## Searching crystals with the zinc-blende structure for a wanted bulk modulus

Here it is shown how one of 12 crystals with the zinc-blende structure can be found with a bulk modulus within 4 GPa of 61 GPa. Each calculation is made with PBE+D3 in CP2K 2026.2 and covers a single candidate.

Before the search is started, the known values of volume per atom for the candidates are listed, taken from earlier calculations.

| candidate | volume per atom (Å³) |
|---|---|
| GaP | 20.551 |
| LiBr | 24.167 |
| InN | 16.060 |
| BAs | 13.784 |
| GaSb | 29.628 |
| InAs | 29.124 |
| GaN | 11.714 |
| LuS | 26.012 |
| GaAs | 23.503 |
| InP | 26.169 |
| HgTe | 35.617 |
| GaBi | 32.928 |

For crystals with the zinc-blende structure, the volume per atom and the bulk modulus have mostly moved in opposite directions in earlier results: a larger volume per atom went with a lower bulk modulus. The next candidate is chosen on this basis.

To begin with, the bulk modulus of HgTe is calculated. It is 39 GPa.

A smaller volume per atom should bring the value up, so GaSb is chosen, with 29.628 Å³. Its result is 48 GPa.

If a straight line is drawn through the last two results, the target is expected at a volume per atom of about 20.977 Å³. The closest candidate left is GaP (20.551 Å³), for which 78 GPa is obtained.

A linear estimate from the last two results gives a volume per atom of about 25.695 Å³ for the target. Among those left, LuS is nearest with 26.012 Å³. It gives 68 GPa.

A straight line through the last two results puts the target at a volume per atom of about 29.835 Å³. Of the remaining candidates, InAs comes nearest, with 29.124 Å³, and gives 52 GPa.

By a linear estimate through the last two points, a volume per atom of about 27.373 Å³ would be needed. Of the candidates not yet calculated, InP comes nearest, at 26.169 Å³, and its result is 62 GPa.

With this crystal the target is reached, so no further candidates need to be calculated.